The task: find, among 13 crystals that contain zinc, a crystal whose minimum direct gap is 4.378 eV, within 0.100 eV. Each candidate gets its own LDA calculation in SIESTA. The structures come from an earlier relaxation with PBE.

The table lists the mean atomic mass of each candidate, which we already know.

```
candidate    structure  mean atomic mass (u)
Zn3HgS4           P3m1                    66
Mg2Zn2CdO5         R3m                    37
MgZnAl4O8        F-43m                    23
Sr3Nb2ZnO9       P-3m1                    44
ZnGeO2          Cmc2_1                    43
ZnAl2Se4         I-42m                    62
Ca3ZnO4          Pm-3m                    31
Zn2Pb4Te5Se         Pm                   140
YZnAsO          P4/nmm                    61
ZnTe          wurtzite                    96
ZnBeO2           I-42d                    27
MgHf2ZnO6       Pmc2_1                    54
ZnCd2SeS2         P3m1                    72
```

For crystals that contain zinc, earlier results link a higher mean atomic mass to a smaller minimum direct gap in most cases. We let this steer the search. We start with YZnAsO, whose minimum direct gap comes out at 1.226 eV. The result falls short, so we pick MgZnAl4O8, whose mean atomic mass is lower at 23 u. We obtain 4.358 eV. We find our crystal in MgZnAl4O8, with 4.358 eV, after two runs.